### Crystals that contain oxygen: search by lattice thermal conductivity at 300 K

Among 9 crystals that contain oxygen, a crystal is sought whose lattice thermal conductivity at 300 K is 34.4 W/(m K) ± 1.0 W/(m K). Candidates are calculated one by one with PET-OMAD-S+D3(BJ) in UPET.

For every candidate the mean atomic mass is available in advance:

```
candidate  structure  mean atomic mass (u)
HfO2          P2_1/c                 70.16
MgAl2O4       spinel                 20.32
Mg2SiO4       spinel                 20.10
ZrO2        P4_2/nmc                 41.07
Al2O3           R-3c                 20.39
BaO         P6_3/mmc                 76.66
ZnO        rock salt                 40.69
ZnO         wurtzite                 40.69
LiCoO2          R-3m                 24.47
```

For crystals that contain oxygen, earlier results indicate that the lattice thermal conductivity at 300 K is mostly lower where the mean atomic mass is higher. The search uses this as a guide. The first candidate is ZnO (rock salt), with a lattice thermal conductivity at 300 K of 9.7 W/(m K). Since the value lies below the target, Mg2SiO4 is chosen for its lower mean atomic mass of 20.10 u. It yields 37.2 W/(m K). A straight line through the last two results puts the target at a mean atomic mass of about 22.20 u. Of the crystals left, Al2O3 comes nearest, with 20.39 u, and gives 39.0 W/(m K). The result for Al2O3 runs counter to the expected trend and moves away from the target, which shows that more than the mean atomic mass is involved. Further candidates are calculated. Since the value lies above the target, LiCoO2 is chosen for its higher mean atomic mass of 24.47 u. It yields 34.0 W/(m K). This crystal is the one sought, and the search ends after four runs.